The band gap of Mg2SiGeN4 (Pc) as a function of share of Mg replaced by Sn

We searched for the share of Mg replaced by Sn that brings the band gap of Mg2SiGeN4 (Pc) to 1.720 eV within 0.040 eV, calculating each setting with PBE in VASP. Calculations are available only at 0, 25, 50, 75 and 100 %, so the answer is limited to these settings.

A first calculation at 25 % yields 1.820 eV. As the result is too high and the direction is not yet known, a second run at 0 % followed, giving 3.230 eV. Moving the wrong way, the result called for a run on the other side, at 75 %, which yields 1.143 eV. The last two runs, joined by a straight line, suggest roughly 54 %, and the nearest setting we could use, 50 %, yields 1.626 eV. No setting meets the tolerance. The target of 1.720 eV lies between the results at the neighbouring settings 25 % and 50 %, but neither is close enough. The nearest is 50 %, with 1.626 eV, and a straight line between the two results reaches the target at about 38 %.

The table below lists all runs described above, in the order in which they were made.

```json
[
  {"share replaced (%)": 25, "band gap (eV)": 1.820},
  {"share replaced (%)": 0, "band gap (eV)": 3.230},
  {"share replaced (%)": 75, "band gap (eV)": 1.143},
  {"share replaced (%)": 50, "band gap (eV)": 1.626}
]
```